What biaxial strain in the (001) plane gives C (diamond) the density we are after

We set out to find which biaxial strain in the (001) plane gives C (diamond) a density of 3.459 g/cm³, within 0.020 g/cm³, by calculating with AIREBO in LAMMPS 22 Jul 2025. The calculations can only be run at a fixed set of settings, however: -3, -1.5, 0, +1.5 and +3 %.

We begin at 0 %, which yields 3.546 g/cm³. At this point the value is too high. It is well established that stretching a crystal usually lowers its density, so +1.5 % is the sensible next step. It gives 3.455 g/cm³. That lies within the tolerance, and no further runs are needed. Exactly 3.459 g/cm³ would come at roughly +1.43 %, to judge by interpolating between the runs.